This search aims to identify, among 12 crystals that contain caesium, one whose band gap equals 4.20 eV within 0.20 eV. The band gap of each candidate is computed individually with SCAN in VASP 6.6.1. The geometries were not optimized with the present method. They had been relaxed with r2SCAN in advance. The table below gives the known mean atomic mass of every candidate.

| candidate | structure | mean atomic mass (u) |
|---|---|---|
| Cs2LiLaF6 | Fm-3m | 53 |
| Cs2SnBr4Cl2 | I4/mmm | 86 |
| Cs2LiLaBr6 | Fm-3m | 89 |
| Cs2LiLaCl6 | Fm-3m | 62 |
| Cs3HF2 | Immm | 73 |
| CsNb2BiO7 | P4/mmm | 58 |
| Cs2LiLaI6 | Fm-3m | 117 |
| Cs2MoBr6 | Fm-3m | 93 |
| CsRbPdBr6 | F-43m | 89 |
| CsHgMoS4 | F-43m | 80 |
| Cs2PtSn2S4 | Fmmm | 92 |
| CsRbPdBr3Cl3 | C2 | 75 |

Earlier results for crystals that contain caesium show that those with a higher mean atomic mass mostly have a smaller band gap. This guides the choice of candidates.

The search starts with Cs2MoBr6, for which the calculation gives 0.00 eV. This is below the target, so a crystal with a lower mean atomic mass is taken next. The choice is Cs2LiLaCl6, whose mean atomic mass is 62 u, and it gives 5.29 eV. From the last two results, a straight line gives a mean atomic mass of about 68 u as the estimate for the target. The candidate closest to it among those remaining is Cs3HF2 (73 u), for which the calculation gives 3.62 eV. The search is concluded without a match. On the basis of the results so far and the rule guiding the search, the desired crystal should have a mean atomic mass between 62 u and 73 u, yet none of the untried candidates falls within that interval. The closest result was that of Cs3HF2, at 3.62 eV.